This search targets a work function of 4.511 eV, within 0.030 eV, for NbReSi4 (C2/m), varying the thickness of a film with (100) faces. All runs use PBE in GPAW 26.7.0. Calculations are available only at the following settings: 4, 7.9, 11.9 and 15.9 Å.

At 11.9 Å, the first run yields 5.062 eV. Being too high, and with the direction not yet known from one run, the result calls for a second run at 7.9 Å. This gives 4.812 eV. The direction was correct but the step too small. Continuing to 4 Å gives 4.492 eV. This meets the target within the tolerance. In total, three runs were needed.